## Candidate search by band gap across crystals of space group P-43m

This memo reports a search among 13 crystals of space group P-43m for one with a band gap of 5.1 eV, to within 0.1 eV. Candidates are calculated one after another with G0W0@PBE using VASP 6.6.1. The crystal structures had been relaxed with PBE before these calculations. Already available for all candidates is the mean atomic mass, shown below.

```
candidate  mean atomic mass (u)
Sc3BePS4                  33.68
GeC7                      19.59
Ga3AlAs4                  66.98
Mg4SnN4                   30.22
Sn3As4                    93.69
Mg4HfN4                   36.86
Sc3GaN4                   32.58
SiC7                      14.02
AlB3N4                    14.43
Al3BAs4                   48.93
SnC7                      25.35
ScAl3N4                   22.74
Al3InN4                   31.47
```

Among crystals of space group P-43m, a higher mean atomic mass has mostly gone with a smaller band gap in earlier results, and the search uses this as a guide.

Starting with Al3BAs4 gives a band gap of 1.1 eV.

The value is below target. A lower mean atomic mass should help, so AlB3N4 (mean atomic mass 14.43 u) was run next and gives 5.1 eV.

Target of 5.1 eV met. This crystal is the one the search was after.